Which of 12 films with (0001) faces has a minimum direct gap of 3.17 eV, within 0.10 eV? To answer this, we calculate the minimum direct gap with PBEsol in Quantum ESPRESSO, one candidate at a time.

Each candidate's mean nearest-neighbour distance has been calculated before, and the values are summarised below.

| candidate | crystal structure | film | mean nearest-neighbour distance (Å) |
|---|---|---|---|
| Sr3AlN3(0001) | P6_3/m | 8.0 Å | 2.156 |
| Rh2O3(0001) | R-3c | 6.9 Å | 1.962 |
| Ga2O3(0001) | R-3c | 13.4 Å | 1.896 |
| CdSnO3(0001) | R-3 | 5.0 Å | 2.081 |
| Ti3Zn2O8(0001) | R-3m | 14.1 Å | 1.932 |
| SiO2(0001) | P3_121 | 7.3 Å | 1.587 |
| Al2O3(0001) | R-3c | 4.3 Å | 1.744 |
| In2S3(0001) | R-3c | 8.8 Å | 2.572 |
| Ba9GaIn2N9(0001) | – | 8 Å, In at the surface | 2.323 |
| In2O3(0001) | R-3c | 19.3 Å | 2.099 |
| ZnSnO3(0001) | R-3 | 9.4 Å | 1.975 |
| GaInO3(0001) | R-3 | 9.4 Å | 1.984 |

Since earlier results for films with (0001) faces show that a larger mean nearest-neighbour distance mostly goes with a smaller minimum direct gap, we can use the mean nearest-neighbour distance to guide the choice.

1. The first candidate is Rh2O3(0001), with a minimum direct gap of 0.33 eV.
2. As the value falls short of the target, a crystal with a smaller mean nearest-neighbour distance is chosen next. This is SiO2(0001), at 1.587 Å, and the result is 3.65 eV.
3. A linear estimate from the two most recent results suggests a mean nearest-neighbour distance of roughly 1.641 Å. The closest candidate left is Al2O3(0001), at 1.744 Å, which yields 3.43 eV.
4. Joining the last two results with a straight line points to a mean nearest-neighbour distance near 1.930 Å. The closest remaining candidate is Ti3Zn2O8(0001), at 1.932 Å, which yields 2.42 eV.
5. A straight line through the last two results puts the target at a mean nearest-neighbour distance of about 1.792 Å. Of the remaining candidates, Ga2O3(0001) comes nearest, with 1.896 Å, and gives 2.84 eV.

After five runs, it is worth taking stock. The rule behind the search, together with the values computed so far, places the wanted mean nearest-neighbour distance between 1.744 Å and 1.896 Å. None of the candidates left to try has a value in that interval, so the search stops at this point. Of the crystals computed, Al2O3(0001) came closest, at 3.43 eV.